# Choosing one of the crystals of three elements by its band gap

In this part I wanted to find out which of 10 crystals of three elements has a band gap of 1.0 eV, within 0.1 eV. I calculated the band gap for one candidate at a time with r2SCAN+D3(BJ) in GPAW 26.7.0. All structures were taken from an earlier relaxation with PBE+D3(BJ). I started from the known mean atomic mass of the candidates, listed below.

```
candidate	mean atomic mass (u)
Sn3SeS5 (P3m1)	66.16
Ga2TeSe (P-6m2)	86.50
ZnPbTe2 (P6_3mc)	131.94
SnSeS (P1)	76.58
Al2SeS (P2_1/m)	41.25
InAgCl4 (C2/m)	60.75
AlHO2 (Pnnm)	15.00
NaInI4 (P3m1)	107.57
Au4BrCl3 (Imm2)	121.77
Bi2Te2Se (R3m)	150.43
```

Since earlier results for crystals of three elements show that a higher mean atomic mass mostly means a smaller band gap, I used the mean atomic mass to decide where to look next.

For InAgCl4, the first candidate, I got a band gap of 2.2 eV. This was too high, so I chose a crystal with a higher mean atomic mass next: Ga2TeSe, whose mean atomic mass is 86.50 u. It gave 0.6 eV. Using the last two results for a linear estimate, I expected the target at a mean atomic mass of about 80.06 u. Among the remaining crystals, SnSeS with 76.58 u was the nearest, and its result was 1.0 eV. This crystal matches the target of 1.0 eV within the tolerance, which ended my search.